## Locating a wanted band gap among crystals of space group I-4

This section searches 12 crystals of space group I-4 for one whose band gap is 0.767 eV, within 0.100 eV. Each candidate is calculated in turn with WC in SIESTA. For each candidate, the mean nearest-neighbour distance is already known from earlier calculations and is given below.

| candidate | mean nearest-neighbour distance (Å) |
|---|---|
| Ga2HgS4 | 2.35 |
| La8SnPb5 | 3.25 |
| Ga2HgTe4 | 2.69 |
| ZnCdSn2Sb4 | 2.73 |
| K2BaGeO4 | 2.12 |
| ZrHf2TiO8 | 1.97 |
| Zr2TiNbO8 | 1.95 |
| Ga2CdS4 | 2.34 |
| Cu2HgSnS4 | 2.34 |
| Zr2TiGeO8 | 1.88 |
| MgGa2Te4 | 2.68 |
| La8Sn5Pb | 3.23 |

Since earlier results for crystals of space group I-4 show that those with a larger mean nearest-neighbour distance mostly have a smaller band gap, the mean nearest-neighbour distance of each candidate offered a guide to where its band gap would lie.

The search starts with Ga2HgS4, which gives a band gap of 1.713 eV.

With the value too high, a candidate with a larger mean nearest-neighbour distance follows. MgGa2Te4, whose mean nearest-neighbour distance is 2.68 Å, gives 1.343 eV.

A straight line through the last two results puts the target at a mean nearest-neighbour distance of about 3.19 Å. Of the candidates left, La8Sn5Pb comes nearest (3.23 Å), and it gives 0.000 eV.

The result lies below the target. The next candidate therefore has a smaller mean nearest-neighbour distance: ZnCdSn2Sb4, at 2.73 Å, which gives 0.000 eV.

With the value too low, a candidate with a smaller mean nearest-neighbour distance follows. Ga2HgTe4, whose mean nearest-neighbour distance is 2.69 Å, gives 0.744 eV.

This matches the target of 0.767 eV, so the search stops with this crystal.